## Finding a crystal with a set volume per atom among crystals that contain calcium

We are looking among 12 crystals that contain calcium for one with a volume per atom of 30.607 Å³, to within 0.900 Å³. Each candidate is calculated separately with PBEsol in VASP 6.6.1.

The candidates and their known mean atomic mass are listed in the table below.

```
candidate   structure  mean atomic mass (u)
CaCoSi2O6        C2/c                  25.1
SrCaTiRuO6       Pmmm                  37.3
Ca2TiCrO6      P4/mmm                  27.6
SrCaZr2O6      P4/mmm                  40.6
SrCaRu2O6      P4/mmm                  42.6
Ca5Se4O        I4/mmm                  53.2
CaHgAsI          Pmm2                 110.6
CaGe2          rutile                  61.8
CaPb3Te4        Pm-3m                 146.5
Ca3ZrTi2O9     P4/mmm                  30.1
BaCaSn2O6       I-42m                  51.1
Ca2PdO3          Immm                  39.1
```

For crystals that contain calcium, earlier results show a volume per atom that is mostly larger where the mean atomic mass is higher. We let this guide which candidate to try.

We begin with Ca3ZrTi2O9 and obtain 12.239 Å³. The result is below the target. We move to a higher mean atomic mass and pick CaGe2 (61.8 u), which gives 31.093 Å³. This is close enough: CaGe2 gives 31.093 Å³.